## Search among sulfur-doped crystals for a specified change in volume per atom

This section describes a search among 8 sulfur-doped crystals for a change in volume per atom of 3.1 % (tolerance 0.2 %). Candidates were calculated sequentially with PBEsol in Quantum ESPRESSO 7.5. The following table lists, for each candidate, the distance to the site's neighbours established in earlier calculations.

```
candidate  crystal structure                     defect  mean distance to neighbours (Å)
Rb2Te           antifluorite  S-doped, cell of 24 atoms                            3.456
Si3Ge3N8                  R3  S-doped, cell of 28 atoms                            2.195
LaBN2                    P-1  S-doped, cell of 24 atoms                            1.823
ZnCd3Se4               P-43m  S-doped, cell of 32 atoms                            2.492
Ga2InAsP2               P3m1  S-doped, cell of 24 atoms                            2.498
ZrN                NiAs type  S-doped, cell of 36 atoms                            2.474
AlInP2                  P3m1  S-doped, cell of 36 atoms                            2.528
GaInN2                  P3m1  S-doped, cell of 36 atoms                            2.425
```

Among sulfur-doped crystals, a larger distance to the site's neighbours has in earlier results mostly gone with a smaller change in volume per atom. The selection of candidates was guided accordingly. For S-doped ZnCd3Se4, taken first, the result is −0.9 %. This is too low, so a crystal with a smaller distance to the site's neighbours was chosen next: S-doped Si3Ge3N8, with a distance to the site's neighbours of 2.195 Å. It gives 5.2 %. A straight line through the last two results puts the target at a distance to the site's neighbours of about 2.297 Å. Of the remaining candidates, S-doped GaInN2 comes closest (2.425 Å), and it gives 3.6 %. As the result exceeds the target, we turned to S-doped ZrN, whose distance to the site's neighbours is larger (2.474 Å). The calculated value is 2.3 %. Although the rule guiding the search, combined with the results of four runs, indicates that the desired crystal should have a distance to the site's neighbours of between 2.425 Å and 2.474 Å, none of the candidates still to be tried lies in that range, and the search therefore ends here. The value closest to the target of 3.1 % was 3.6 %, for S-doped GaInN2.